## Finding the biaxial strain in the (001) plane that gives AlHO2 (Pmn2_1) a target band gap

The question here is at which biaxial strain in the (001) plane the band gap of AlHO2 (Pmn2_1) reaches 6.4 eV, within 0.1 eV. We answer it with PBEsol calculations in Quantum ESPRESSO 7.5. Runs can be done at -1.5, 0, +1.5 and +3 %, but not at any setting in between or beyond.

The search begins at 0 %, with a result of 6.1 eV. The value is below the target, but one run alone cannot tell us which way to move. A second run at +3 % gives 5.4 eV. A straight line through the last two runs reaches the target at about -1.3 %. The nearest available setting is -1.5 %, which gives 6.4 eV. This lies within the tolerance, and we stop here after three runs.